The question addressed here is which of 11 crystals that contain tungsten has a transverse speed of sound of 1.80 km/s, within 0.08 km/s. The transverse speed of sound is calculated with PET-MAD-S 1.6 in UPET 0.3.1, one candidate at a time.

The mean atomic mass of each candidate is already known and is listed below.

| candidate | mean atomic mass (u) |
|---|---|
| WS3 (P6/mmm) | 70.00 |
| TiGa6W (C2/m) | 81.26 |
| HfTaW2N4 (Cm) | 97.89 |
| WMo2N3 (P-6m2) | 69.63 |
| W2MoSi6 (C2/m) | 70.24 |
| Hf2W (Cmmm) | 180.27 |
| W3GeO8 (Pmmm) | 62.68 |
| TiWMo2Ge8 (Pm) | 83.72 |
| AlW3C2 (P6_3/mmc) | 100.42 |
| WP (I4_1md) | 107.41 |
| Hf2WCN2 (P3m1) | 96.81 |

The choice is guided by earlier results for crystals that contain tungsten, in which those with a higher mean atomic mass mostly have a lower transverse speed of sound.

Starting with WS3, the calculation gives a transverse speed of sound of 3.04 km/s.

This is too high, so a crystal with a higher mean atomic mass is taken next: WP, whose mean atomic mass is 107.41 u. It gives 3.02 km/s.

The result lies above the target. Moving to a higher mean atomic mass, the next candidate is Hf2W, at 180.27 u, and it gives 1.47 km/s.

After three runs, no crystal satisfying the criterion has been found. The results obtained and the rule that directed the search indicate a mean atomic mass in the range from 107.41 u to 180.27 u for the wanted crystal. No candidate that has not yet been tried lies in this range. The nearest value recorded is 1.47 km/s, for Hf2W.